There are 11 crystals of four elements to choose from. The aim is an effective hole mass of 4.432 mₑ, within 0.100 mₑ. Candidates are calculated one after the other with mBJ in VASP. The crystal structures had been relaxed beforehand with PBEsol.

Earlier calculations give the minimum direct gap for every candidate. The following table lists them.

| candidate | structure | minimum direct gap (eV) |
|---|---|---|
| Na2CuAuO4 | Amm2 | 2.054 |
| MgCdSn2O6 | R3 | 3.715 |
| ZrSi2SnO8 | I-4m2 | 4.494 |
| Li4CuAuSb2 | R3m | 0.375 |
| LaScNb2O8 | I-4 | 4.375 |
| GaIn3Sb3As | Cm | 0.375 |
| Mg2SeSO8 | Amm2 | 6.089 |
| CaMgZn4As4 | P2/m | 0.940 |
| SiGe2SnO8 | C2 | 5.131 |
| HfTiSn2O8 | I-42m | 3.882 |
| SrZrAl2O6 | P4/mmm | 3.212 |

We draw on earlier results for crystals of four elements. In these, a larger minimum direct gap usually comes with a larger effective hole mass. The search is guided accordingly.

We begin with HfTiSn2O8. The result is 3.362 mₑ.

Too low. We move to a larger minimum direct gap and select SiGe2SnO8, with 5.131 eV. There the value is 4.481 mₑ.

This crystal meets the requirement, and the search ends.